### Pressure required for a target minimum direct gap in MgSiAs2 (I-42d)

The aim is to find the pressure at which MgSiAs2 (I-42d) has a minimum direct gap of 1.12 eV, to within 0.01 eV. Calculations were performed with PBEsol using GPAW 26.7.0. The crystal structures were relaxed beforehand with r2SCAN. Calculations are available only at the following settings: 0, 0.5, 1 and 2 GPa.

The search begins at 0 GPa, where the result is 1.16 eV.

The search began at the end of the range of settings. That result exceeded the target, which leaves settings in only one direction. Accordingly, 0.5 GPa followed, with a result of 1.14 eV.

On a straight line through the last two results, the target lies at approximately 1.00 GPa. At 1 GPa, the closest available setting, the value is 1.11 eV.

This value lies within the tolerance of the target, and the search stops after three runs.